Among 11 crystals that contain selenium, I looked for an effective electron mass of 0.164 mₑ to within 0.020 mₑ, calculating one candidate at a time with LDA in VASP 6.6.1. The structures themselves come from an earlier relaxation with r2SCAN+D3(BJ). I started from earlier calculations, which provide the band gap of every candidate, as listed below.

```
candidate        structure  band gap (eV)
Ga8Te3Se3S2             Pm          0.517
GaSe                P6_3mc          0.732
Bi4Te2Se3S              Pm          0.705
Ga2TeSe             P6_3mc          0.387
Al4Ga2In2Te3Se5         Pm          0.716
In8Se5S3                Cm          0.394
Se2C                  Pnma          1.932
WSeS                 P-3m1          0.787
BiSeI                 Pnma          1.387
BiSbTe2Se               Cm          0.396
ZrHf3Se3S5              Pm          0.464
```

For crystals that contain selenium, earlier results show a clear tendency: a larger band gap mostly comes with a larger effective electron mass. I let this guide the choice.

The first candidate is WSeS, and its effective electron mass comes out as 0.526 mₑ. The result is above the target, so I picked Ga2TeSe, whose band gap is smaller at 0.387 eV. It gives 0.106 mₑ. By a straight line through the last two points, the target should lie at a band gap near 0.442 eV. I chose ZrHf3Se3S5 (0.464 eV) and got 0.441 mₑ. That is too high, so next comes a crystal with a smaller band gap: In8Se5S3, with 0.394 eV. It gives 0.084 mₑ. The value is too low, so the next candidate has a larger band gap: BiSbTe2Se, at 0.396 eV, giving 0.147 mₑ. That value is what I was looking for, so the search ends with this crystal.